Locating the share of O replaced by S at which Y2O3 (Pbcn) attains a given density

For Y2O3 (Pbcn), the question is which share of O replaced by S brings the density to 5.021 g/cm³, within 0.080 g/cm³. This is answered by calculations with PBEsol in VASP. Runs are limited to 0, 16.7, 50, 83.3 and 100 %, and no intermediate settings are available.

Starting at 83.3 %, we obtain 4.081 g/cm³. This is too low, and a single run does not show which way to go, so a second run is made at 16.7 %. It gives 5.072 g/cm³. This agrees with the target of 5.021 g/cm³ within the tolerance, and the search ends after two runs. Between the runs, the value 5.021 g/cm³ itself would correspond to roughly 20.1 %.